A target band gap among crystals that contain hafnium

The task: find, among 15 crystals that contain hafnium, a crystal whose band gap is 0.64 eV within 0.10 eV. We run optB88-vdW in VASP 6.6.1, one candidate at a time. Structure relaxation was done first, with PBEsol, and the values here build on those structures.

For all candidates the mean atomic mass is known in advance:

```
candidate	mean atomic mass (u)
SrCaHf2O6 (P4/mmm)	58.07
Zr3HfO8 (C2/m)	48.35
Sr2HfTiO6 (I4/m)	49.76
Hf2Mo3N5 (R-3m)	71.49
BaLa2HfO6 (P4/mmm)	68.96
Zr2HfSnO8 (P-1)	50.64
Hf2InC (P6_3/mmc)	120.95
Zr5HfN6 (P-6m2)	59.89
ZrHfSn2O8 (P-1)	52.93
Hf2TiO6 (P-3m1)	55.65
HfSi (Pnma)	103.29
HfTiO4 (P2_12_12_1)	48.39
HfMoP (P-62m)	101.80
HfSn3S8 (R-3m)	65.92
Hf2GeO6 (P-3m1)	58.40
```

Among crystals that contain hafnium, a higher mean atomic mass has mostly gone with a smaller band gap in earlier results. That guides which candidate we try.

The first candidate is Zr3HfO8, and its band gap comes out as 3.75 eV.

Too high. We move to a higher mean atomic mass and take HfMoP, with 101.80 u, which gives 0.00 eV.

The result falls short, so we pick Hf2Mo3N5, whose mean atomic mass is lower at 71.49 u. We get 0.00 eV.

Since that is too low, we choose Hf2GeO6, with a lower mean atomic mass of 58.40 u, and obtain 2.18 eV.

Drawing a line through the last two points, the target sits near a mean atomic mass of 67.65 u. BaLa2HfO6 comes closest with 68.96 u and gives 0.00 eV.

A straight line through the last two results puts the target at a mean atomic mass of about 65.86 u. The nearest remaining candidate is HfSn3S8, at 65.92 u, and it gives 0.64 eV.

This is the crystal we were after, found after six runs.